Which pressure gives PbTiO3 (cubic perovskite) the wanted lattice parameter a

I looked for the pressure at which the lattice parameter a of PbTiO3 (cubic perovskite) comes to 3.914 Å, within 0.005 Å, using PBE in VASP. Runs are possible only at 0, 4, 8 and 16 GPa.

Starting at 0 GPa gives 3.969 Å. The value so far is too high. Since pressure usually shortens the lattice parameters, the next run was 4 GPa, which gave 3.940 Å.

From a straight line through the last two points, the target falls at about 7.6 GPa. At 8 GPa, the nearest setting, the result is 3.913 Å. This lies within the tolerance of the target, which ends the search.